The strain along [110] under uniaxial stress at which NaSrIn2 (Heusler) has a mean nearest-neighbour distance of 3.365 Å (tolerance 0.002 Å) is determined from a series of PET-OMat-S calculations with UPET 0.3.1. Calculations are available only at -2.4, -1.6, -0.8 and 0 %.

At 0 %, the calculation yields 3.403 Å.

The result is too high. The next setting, −1.6 %, was taken on the side indicated by the fact that stretching a crystal usually moves its atoms apart. It gave 3.377 Å.

A straight line through the last two results puts the target near −2.34 %. At −2.4 %, the nearest setting available, the value is 3.366 Å.

This meets the target within the tolerance. No further runs were made.